We want the volume per atom of GeTe (R3m) to be 27.060 Å³, within 0.100 Å³, and vary the pressure to get there. The calculations use PBE in GPAW 26.7.0. The available settings are 0, 1, 2 and 4 GPa. Runs at other values are not possible.

A first calculation at 4 GPa gives 25.461 Å³.

The value so far is too low. Since pressure lowers the volume per atom, the next setting should lie on the side that corrects this, so the next run uses 2 GPa. It gives 26.488 Å³.

From the last two results, a straight line meets the target at roughly 0.9 GPa. The run at 1 GPa, the closest available, gives 27.128 Å³.

That is within tolerance: 1 GPa gives 27.128 Å³, after three runs in all.